The task is to find the thickness of a film with (010) faces that brings the surface energy of Si5GeC2 (Cm) to 0.938 J/m², within 0.004 J/m². Calculations with PBE in SIESTA 5.4.2 answer it. We restrict the search to 3.5, 7.1, 10.6 and 14.2 Å, since the setup allows runs at these settings only.

We start at 3.5 Å and get 0.986 J/m².

At the outermost setting the first run gives a value that is too high. The remaining candidates all lie on one side, and the next run, with 10.6 Å, gives 0.926 J/m².

The target lies between the results at 3.5 Å and 10.6 Å, so we run 7.1 Å next, which lies between them. It gives 0.937 J/m².

The result matches 0.938 J/m² within the tolerance, and the search stops after three runs.